The question here concerns HfO2 (P4_2/nmc): for what thickness of a film with (100) faces is its electron affinity equal to 2.21 eV, within 0.02 eV? I address it with PBE, as implemented in GPAW 26.7.0. The available data are limited to the settings 3.6, 5.4, 7.2 and 9 Å.

A first calculation at 3.6 Å yields 2.30 eV. I began at one end of the range of settings, and the result there was too high. All remaining candidates lie on the opposite side, so the second run uses 7.2 Å. It gives 2.14 eV.

The target thus lies between the results at 3.6 Å and 7.2 Å, so I tried 5.4 Å, which lies between them. It gives 2.22 eV. The search ends at 5.4 Å with 2.22 eV, within tolerance of the target, after three runs.

All of the runs discussed so far appear in the table that follows, in the order in which I performed them.

| thickness (Å) | electron affinity (eV) |
|---|---|
| 3.6 | 2.30 |
| 7.2 | 2.14 |
| 5.4 | 2.22 |